At what strain along the line at right angles to a shortest lattice vector under uniaxial stress is the mean nearest-neighbour distance of In6TeSe4S (single layer) equal to 2.643 Å, within 0.001 Å? We answer with PET-MAD-S 1.6+D3(BJ) runs in UPET. The search is restricted to 0, +0.8, +1.6 and +3.2 %, since no other settings can be run.

Start at 0 %: the result is 2.633 Å. Because stretching a crystal usually moves its atoms apart, a result that is too low calls for +0.8 % next. It gives 2.636 Å. A linear estimate gives about +2.67 %. The nearest setting that can be run is +3.2 %. It gives 2.643 Å. This lies within the tolerance, so the search ends after three runs.